Using UPET with PET-OMat-S, we search for the strain along [11-20] under uniaxial stress that gives InSb (wurtzite) a density of 5.353 g/cm³, accepting any result within 0.004 g/cm³ of this value. Within the present set of calculations, the setting can take only the values 0, +1.2, +2.4 and +3.6 %, and values in between are not accessible.

A first calculation at 0 % gives a value of 5.379 g/cm³. As the current result is too high and stretching a crystal usually lowers its density, the search continues on the side this indicates, with +2.4 %. That run gives 5.324 g/cm³. A linear estimate based on the two latest runs puts the target near +1.1 %. Running at +1.2 %, the nearest available setting, we obtain 5.352 g/cm³. This lies within the tolerance around the target of 5.353 g/cm³, so the search ends here after three runs.